For PbSe (CsCl type), the pressure is varied until the Fermi velocity is within 0.06 ×10⁵ m/s of 5.45 ×10⁵ m/s. The runs use PBEsol in VASP 6.6.1. The available settings are limited to 0, 2, 4 and 6 GPa.

A first run at 0 GPa yields 5.05 ×10⁵ m/s. Starting from an extreme setting gave a value that is too low. That leaves settings on one side only, and the next run, with 4 GPa, gives 5.88 ×10⁵ m/s. The last two runs define a straight line that meets the target at about 1.9 GPa. Running at the nearest available setting, 2 GPa, gives 5.45 ×10⁵ m/s. This is within the tolerance, and the search ends here.